Locating a crystal with a set mean nearest-neighbour distance among crystals of space group P4/mmm

Of 15 crystals of space group P4/mmm, which reaches a mean nearest-neighbour distance of 2.24 Å, within 0.04 Å? Calculations with AM05 in SIESTA 5.4.2 answer this, one candidate at a time. The candidates and their known mean atomic mass are as follows.

```
candidate  mean atomic mass (u)
Al4Ni3Rh                   48.4
CdCuO2                     52.0
HfSF2                      62.1
CrMoN2                     44.0
LaLuN2                     85.5
Ta3Mo                     159.7
CaZnO2                     34.4
LiBi                      108.0
Al4Ni3Ru                   48.1
Mg3Ag2P2S                  47.8
Rb2PdCl4                   59.9
Nb2CN                      53.0
CaSnBi2                   144.2
Mg3ZnSe4                   56.8
LiCdAu6                   162.6
```

Earlier results for crystals of space group P4/mmm show that a higher mean atomic mass mostly goes with a larger mean nearest-neighbour distance. This guides the choice of candidates. LiCdAu6 is calculated first and gives 2.84 Å. This is too high, so the next candidate has a lower mean atomic mass: LaLuN2, with 85.5 u. It gives 2.52 Å. Too high. Next is a crystal with a lower mean atomic mass: Nb2CN, at 53.0 u. It gives 2.21 Å. That is close enough to the target, and this crystal is the one looked for.